To find which of 10 crystals that contain mercury has an effective electron mass within 0.010 mₑ of 0.463 mₑ, I calculated the candidates in turn with PBEsol, using GPAW 26.7.0. I already had the band gap of every candidate from previous calculations, listed below.

| candidate | band gap (eV) |
|---|---|
| Cd2HgF6 (C2/m) | 2.057 |
| Cs2HgCl4 (P2_1) | 2.994 |
| Li2HgI4 (P-42m) | 1.597 |
| MgHgS2 (R3m) | 0.757 |
| Cd4HgS5 (P6_3mc) | 0.593 |
| Cs2HgBr4 (P2_1) | 2.396 |
| Cs2HgI4 (P2_1) | 2.017 |
| ZnHgSnSe2S2 (C2) | 0.842 |
| Be3HgS4 (P-43m) | 2.374 |
| Mg6Zn4CdHgO12 (P1) | 1.125 |

For crystals that contain mercury, previous results suggest that a larger band gap tends to mean a larger effective electron mass, and I picked candidates accordingly.

The first crystal I calculated was Cd2HgF6, which gave 0.352 mₑ.

That was too low. I tried Cs2HgBr4 next, with a band gap of 2.396 eV, which is larger, and found 0.460 mₑ.

The calculation for Cs2HgBr4 gives 0.460 mₑ, which meets the target. That was after two runs.